Target: a density of 10.27 g/cm³ for WSi2 (I4/mmm), within 0.03 g/cm³. Variable: pressure. Method: PBE in SIESTA. The set of possible settings is fixed. It consists of 0, 4, 8, 12 and 16 GPa.

At 0 GPa, the first run gives 9.64 g/cm³. Because pressure raises the density and the current value is too low, the next setting to try is 4 GPa. This yields 9.81 g/cm³.

Draw a straight line through the last two results. It meets the target at roughly 14.8 GPa. Next run: 16 GPa, giving 10.29 g/cm³. This lies within the tolerance. The search ends.

The table lists all runs described above, in the order they were made.

| pressure (GPa) | density (g/cm³) |
|---|---|
| 0 | 9.64 |
| 4 | 9.81 |
| 16 | 10.29 |